This search aims to find which of 12 films with (110) faces reaches an electron affinity of 2.330 eV, to within 0.100 eV. The calculations use HSE06@PBE in GPAW, one crystal after another. The crystal structures used here had previously been brought to equilibrium with PBEsol.

The table below gathers the band gap of each candidate, taken from earlier calculations.

```json
[
  {"candidate": "MgF2(110)", "crystal structure": "rutile", "film": "13.1 Å", "band gap (eV)": 8.245},
  {"candidate": "SnO2(110)", "crystal structure": "rutile", "film": "13.5 Å", "band gap (eV)": 2.304},
  {"candidate": "RbH(110)", "crystal structure": "rock salt", "film": "16.8 Å", "band gap (eV)": 3.117},
  {"candidate": "CsI(110)", "crystal structure": "rock salt", "film": "8.1 Å", "band gap (eV)": 4.195},
  {"candidate": "AlAgSe2(110)", "crystal structure": "I-42d", "film": "4.2 Å", "band gap (eV)": 3.500},
  {"candidate": "SiGe(110)", "crystal structure": "zinc blende", "film": "5.9 Å, H-capped", "band gap (eV)": 2.161},
  {"candidate": "Al2O3(110)", "crystal structure": "C2/m", "film": "11.3 Å", "band gap (eV)": 4.458},
  {"candidate": "CaGeN2(110)", "crystal structure": "I-42d", "film": "5.7 Å", "band gap (eV)": 2.885},
  {"candidate": "CdTe(110)", "crystal structure": "zinc blende", "film": "11.4 Å", "band gap (eV)": 2.042},
  {"candidate": "Ga2AsP(110)", "crystal structure": "I-42d", "film": "13.7 Å", "band gap (eV)": 1.451},
  {"candidate": "CdS(110)", "crystal structure": "zinc blende", "film": "10.3 Å", "band gap (eV)": 2.483},
  {"candidate": "GaAs(110)", "crystal structure": "zinc blende", "film": "10.1 Å", "band gap (eV)": 1.310}
]
```

The choice is guided by a trend seen in earlier results for films with (110) faces: those with a larger band gap mostly have a smaller electron affinity.

The calculation begins with CsI(110) and returns 1.466 eV. The value lies below the target. A smaller band gap is needed, and CaGeN2(110), with 2.885 eV, gives 2.315 eV. This result is close enough to the target of 2.330 eV, which makes this crystal the one sought.